### Finding the share of Pt replaced by Au that gives Pt (fcc) a target lattice parameter a

We want to find the share of Pt replaced by Au at which Pt (fcc) has a lattice parameter a of 3.9407 Å, to within 0.0100 Å, using LDA in VASP 6.6.1. The calculations can only be carried out at 0, 12.5, 50, 75 and 100 %, so the answer has to come from among these settings.

A first run at 75 % comes out at 4.0140 Å. Since the value is too high and one point alone gives no direction, we try 12.5 % next, which yields 3.9190 Å. The target now lies between the results at 12.5 % and 75 %, so the next run is at 50 %, between the two. It gives 3.9750 Å. No available setting gives a result within the tolerance. The target, 3.9407 Å, falls between what 12.5 % and 50 % produce, and these two are neighbours in the range. Of them, 12.5 % comes closest at 3.9190 Å. Interpolating linearly between the two results puts the target at roughly 27 %.